**Finding a given Fermi velocity among crystals of space group F-43m**

The target is a Fermi velocity of 5.515 ×10⁵ m/s, within 0.300 ×10⁵ m/s, among 15 crystals of space group F-43m. Each candidate's Fermi velocity is calculated in turn with PBE in GPAW.

Earlier calculations already give the mean nearest-neighbour distance of every candidate. They are listed below.

| candidate | mean nearest-neighbour distance (Å) |
|---|---|
| LiMgHgPd | 2.825 |
| ZnFeCoSi | 2.505 |
| MnAlNiSn | 2.730 |
| GaNiCuAu | 2.629 |
| ZrVMnOs | 2.684 |
| AuHg2Bi | 3.176 |
| TiCu2Ag | 2.669 |
| Mg2AuGe | 2.920 |
| Li2AgSn | 2.854 |
| InCuPtSn | 2.915 |
| Li2InAg | 2.857 |
| AlAgRuW | 2.718 |
| Li2InTl | 3.027 |
| MnCoNiPb | 2.667 |
| GaNiCuPd | 2.572 |

In earlier results for crystals of space group F-43m, the Fermi velocity was mostly higher where the mean nearest-neighbour distance was larger. I took this as the guide for the search. The search begins with Li2InTl, whose Fermi velocity is 7.528 ×10⁵ m/s. Too high. I moved to a smaller mean nearest-neighbour distance with InCuPtSn (2.915 Å), which gives 7.469 ×10⁵ m/s. That is too high, so the next candidate has a smaller mean nearest-neighbour distance: LiMgHgPd, at 2.825 Å. It gives 9.430 ×10⁵ m/s. Contrary to expectation from mean nearest-neighbour distance, the result for LiMgHgPd lies further from the target. The search continues with another candidate. Since the value is too high, the next choice is GaNiCuPd, whose mean nearest-neighbour distance is smaller at 2.572 Å. The result is 5.518 ×10⁵ m/s. So this crystal is the one that was wanted, and no further candidates need to be checked.